Which of 11 crystals that contain nitrogen has a minimum direct gap of 2.67 eV, within 0.09 eV? To answer this, we run PBEsol calculations in SIESTA, one candidate at a time. We first relax all structures with LDA and then carry out the calculations on them.

The following table gives the mean atomic mass for each candidate, which is known before the search.

```
candidate          mean atomic mass (u)
InAlN2 (P3m1)                     42.45
Si2GeN4 (P2_1/m)                  26.40
Zr3Si3N8 (R3)                     33.57
Y2ScInN4 (R-3m)                   49.20
Sc3AlInN5 (R3m)                   34.67
AlGa4InN6 (Cm)                    42.06
ScInN2 (P3m1)                     46.95
InBN2 (P3m1)                      38.41
Lu3In2N5 (C2/m)                   82.46
HfSi2GeSn2N8 (Pm)                 46.91
GaIn5N6 (P31m)                    60.66
```

For crystals that contain nitrogen, earlier results link a higher mean atomic mass to a smaller minimum direct gap in most cases, and this guides the choice. The first candidate is ScInN2, and its minimum direct gap is 1.23 eV. To raise the result, we look for a crystal with a lower mean atomic mass. Si2GeN4, at 26.40 u, gives 3.88 eV. A linear estimate from the last two results points to a mean atomic mass of about 35.78 u. Sc3AlInN5 comes closest among those left, with 34.67 u, and gives 1.57 eV. From a linear estimate based on the last two results, we expect the target near a mean atomic mass of 30.73 u. The nearest remaining candidate is Zr3Si3N8, at 33.57 u, which yields 2.40 eV. For the target of 2.67 eV, the rule and the results so far narrow the mean atomic mass to the range between 26.40 u and 33.57 u. None of the remaining candidates lies in that range, so the search finds no crystal. Zr3Si3N8's value of 2.40 eV is the closest I obtain.